The question is which share of Sn replaced by Ge gives Si5Sn3 (Cm) a volume per atom of 23.7 Å³, with a tolerance of 0.2 Å³. PBEsol calculations in GPAW settle it. The choice is limited to 0, 33.3, 66.7, 83.3 and 100 %, since calculations are possible at these settings and at no others.

A first run at 66.7 % yields 22.3 Å³. Too low, but the direction is not yet clear from a single run. A second run at 0 % gives 24.9 Å³.

By a straight line through the last two runs, the target lies at about 31 %. Taking the nearest setting, 33.3 %, the result is 23.6 Å³. Since the result is within the tolerance, the search ends.